To find a crystal with a formation energy of -0.2637 eV/atom (tolerance 0.0200 eV/atom) among 12 crystals that contain indium, we calculated candidates individually with PBEsol+D3(BJ) in SIESTA 5.4.2.

As a starting point, the following table gives the mean nearest-neighbour distance of each candidate from earlier calculations.

```
candidate   structure  mean nearest-neighbour distance (Å)
Ga2InSb3         Imm2                               2.6593
AlInSbAs        P-4m2                               2.5888
Ga2InN3            Cm                               1.9755
In5Sb2As3          Cm                               2.6623
Ga2InN3          Imm2                               1.9756
Ga2InP3          Imm2                               2.3766
AlIn2Sb3         P3m1                               2.7243
Ga2InAs3         Imm2                               2.4724
AlIn2SbAs2       Imm2                               2.5882
InSe            P-6m2                               2.6468
AlIn5P6          P3m1                               2.4884
Al3GaIn2N6         Cm                               1.9370
```

In earlier results for crystals that contain indium, those with a larger mean nearest-neighbour distance were mostly found to have a higher formation energy, and the candidates were selected accordingly.

For AlIn2Sb3, the first candidate, the calculated formation energy is -0.0029 eV/atom. Being too high, the value calls for a smaller mean nearest-neighbour distance. For Ga2InAs3, with 2.4724 Å, the result is -0.2362 eV/atom. Next, Ga2InN3 (Imm2) was chosen for its smaller mean nearest-neighbour distance of 1.9756 Å, since the previous value was too high. It yields -0.5822 eV/atom. The result falls short of the target. Moving to a larger mean nearest-neighbour distance, we calculated Ga2InP3 (2.3766 Å) and obtained -0.2742 eV/atom. No other candidates were needed, because this crystal meets the target of -0.2637 eV/atom within the tolerance.